At which strain along [110] under uniaxial stress does the volume per atom of CaF2 (fluorite) reach 13.438 Å³, within 0.010 Å³? I ran r2SCAN+D4 calculations in the unnamed plane-wave code to find out. The settings we could run are -2, -1, 0, +1 and +2 %. Nothing in between was computed.

The first calculation, at 0 %, gives 13.331 Å³. Stretching a crystal usually gives it more volume. Given that the value is too low, +1 % is the sensible next setting, and it gives 13.383 Å³. Drawing a straight line through the last two results puts the target near +2.1 %. I ran the nearest setting, +2 %, and got 13.438 Å³. Good enough. The search ends here, after three runs in total.

All runs described above are collected in the table below, in run order.

| strain (%) | volume per atom (Å³) |
|---|---|
| 0 | 13.331 |
| 1 | 13.383 |
| 2 | 13.438 |